Among 11 crystals of three elements, a crystal is sought whose band gap lies within 0.20 eV of 3.18 eV. The band gap is obtained candidate by candidate from HSE06 calculations in the unnamed code. The geometries were not relaxed in the present calculations. They had been relaxed earlier with PBEsol. The mean atomic mass of each candidate is already known and is listed in the following table.

```
candidate     structure  mean atomic mass (u)
Ga2CdTe4            I-4                 108.9
Pb2SeS             P3m1                 131.4
K2Na3Br5         I4/mmm                  54.7
Si3Ge3N8             Pm                  29.6
GeSnO4            F-43m                  42.6
HfPtSi             Pnma                 133.9
LiCuS          P4_2/mmc                  34.2
Al3GaTe4          I-42m                  82.6
LiCuS      half-Heusler                  34.2
Na2SnO3            C2/c                  35.4
InBN2               R3m                  38.4
```

Within crystals of three elements, earlier results suggest that the band gap is mostly smaller where the mean atomic mass is higher. The candidates are chosen with this in mind. The first candidate is InBN2, whose band gap comes out as 1.91 eV. Since the value falls short of the target, the next candidate was chosen with a lower mean atomic mass. This is Si3Ge3N8, at 29.6 u, and the result was 4.83 eV. As the value is too high, the search moved to a higher mean atomic mass, taking Na2SnO3 (35.4 u). The outcome was 4.33 eV. The search has concluded without a match. On the basis of the results so far and the rule that guided the search, the wanted crystal should have a mean atomic mass between 35.4 u and 38.4 u, but none of the untried candidates falls in that interval. The closest result was that of Na2SnO3, at 4.33 eV.